## Finding a crystal with a target formation energy among crystals that contain gallium

Using VASP with revTPSS, we calculate the formation energy of 9 crystals that contain gallium one by one until one comes to −0.903 eV/atom, within 0.040 eV/atom.

The table lists the volume per atom for each candidate, taken from earlier calculations.

\begin{tabular}{lrr}
\hline
candidate & structure & volume per atom (Å³) \\
\hline
AlGaInAs3 & P3m1 & 24.7 \\
AlGaIr2 & P4/mmm & 13.5 \\
AlGaInSb3 & P3m1 & 31.1 \\
ScGaN2 & P3m1 & 13.1 \\
Y2AlGa3N6 & Cm & 13.0 \\
Ga2Au & antifluorite & 18.8 \\
Sc3Ga3WO12 & R3 & 11.0 \\
Ga2AsN & P3m1 & 16.7 \\
Ga2SbN & P3m1 & 17.9 \\
\hline
\end{tabular}

Among crystals that contain gallium, a larger volume per atom has mostly gone with a higher formation energy in earlier results, and the search uses this as a guide. The calculation for AlGaInAs3, the first candidate, yields a formation energy of −0.285 eV/atom. The result exceeds the target. We move to a smaller volume per atom and take Ga2Au (18.8 Å³), which yields −0.189 eV/atom. With Ga2Au, the result moved away from the target despite its volume per atom. The volume per atom is therefore not all that counts, and we continue. Since the value is above the target, we turn to Y2AlGa3N6, with a smaller volume per atom of 13.0 Å³. It returns −0.875 eV/atom. This is within the tolerance, so this crystal is the one sought.